## C (diamond): finding the biaxial strain in the (111) plane that gives a chosen electronic permittivity

We seek the biaxial strain in the (111) plane at which the electronic permittivity of C (diamond) comes to 5.91, within 0.01. Each run is a calculation with PBE in VASP 6.6.1. The available runs are limited to -1.5, -0.75, 0, +0.75 and +1.5 %.

Starting at 0 %, we obtain 5.86. With the value below the target, a probe at -1.5 % follows. It returns 5.82. A linear estimate from the last two runs puts the target near +1.87 %. We run at +1.5 %, the closest available setting, and obtain 5.91. With this result the target is met within the tolerance. In total the search took three runs.